Among 11 crystals of two elements, the aim is to find one with a maximum atomic spin moment of 1.8 μB, within 0.1 μB, by calculating the maximum atomic spin moment with BLYP in SIESTA for one candidate after another. Structural relaxation preceded these calculations and was done with PBE. Earlier calculations provide the density of states near the Fermi level for every candidate, as collected in the following table.

| candidate | DOS within 0.2 eV of the Fermi level (states/eV per atom) |
|---|---|
| FeB (Pnma) | 0.81 |
| Fe4Co (I4/m) | 0.52 |
| CrSe (NiAs type) | 0.54 |
| Fe4Co (R-3m) | 0.51 |
| Fe4Pd (R-3m) | 0.92 |
| Fe4Pt (R-3m) | 0.74 |
| FeAg3 (Fm-3m) | 0.78 |
| FeCu3 (Fm-3m) | 0.56 |
| Ni5Pt (Cmmm) | 1.61 |
| Mn3Ge (Cu3Au type) | 1.16 |
| Ni3Cu (I4/mmm) | 1.25 |

For crystals of two elements, earlier results indicate that the maximum atomic spin moment is mostly smaller where the density of states near the Fermi level is higher. The search uses this as a guide. Calculated first, Fe4Pd gives 2.7 μB. Since the result is too high, the next candidate has a higher density of states near the Fermi level. This is Ni3Cu, at 1.25 states/eV per atom, and it gives 0.5 μB. On a straight line through the two latest results, the target lies near a density of states near the Fermi level of 1.06 states/eV per atom. Among the remaining candidates, Mn3Ge (1.16 states/eV per atom) is closest and yields 1.8 μB. The crystal thus meets the target within the tolerance, and the search ended.